**A target maximum zone-centre phonon frequency without LO shift among crystals of three elements**

The goal is to find, among 10 crystals of three elements, one with a maximum zone-centre phonon frequency without LO shift of 195.0 cm⁻¹ to within 10.0 cm⁻¹. We compute the maximum zone-centre phonon frequency without LO shift candidate by candidate, using PET-MAD-S 1.6 in UPET 0.3.1.

So we start from what earlier calculations give for the volume per atom of each candidate:

```
candidate              volume per atom (Å³)
Al3AsP2 (Pmm2)                         21.3
ZrWS2 (Pmm2)                           15.9
Cd3Pt2Sn (R3m)                         21.8
PtRhIr2 (P4mm)                         14.4
CaLaCd4 (F-43m)                        25.3
Zn3CdF8 (C2/m)                         12.3
TlSbF8 (Amm2)                          13.8
ZrPdSn (half-Heusler)                  21.4
Pb5Te3S2 (I4/mmm)                      31.9
ZrWN (P4/nmm)                          14.2
```

So for crystals of three elements, earlier results say the volume per atom and the maximum zone-centre phonon frequency without LO shift mostly move in opposite directions. A larger volume per atom tends to mean a lower maximum zone-centre phonon frequency without LO shift, and we pick on that basis.

We start with TlSbF8, whose maximum zone-centre phonon frequency without LO shift comes out as 723.5 cm⁻¹. The result exceeds the target, and the search turns to a larger volume per atom. The choice is CaLaCd4, at 25.3 Å³, which yields 173.2 cm⁻¹. Below the target. Next is Cd3Pt2Sn, whose volume per atom is smaller at 21.8 Å³, giving 155.0 cm⁻¹. Here the rule of thumb fails, since Cd3Pt2Sn ends up further from the target, so something besides the volume per atom plays a part. Since the result was too low, the next candidate was chosen with a smaller volume per atom. This was Al3AsP2 (21.3 Å³), which gave 460.4 cm⁻¹. The value is too high. A crystal with a larger volume per atom is taken next, ZrPdSn (21.4 Å³), and gives 200.5 cm⁻¹. That matches 195.0 cm⁻¹, so the search ends here after five runs.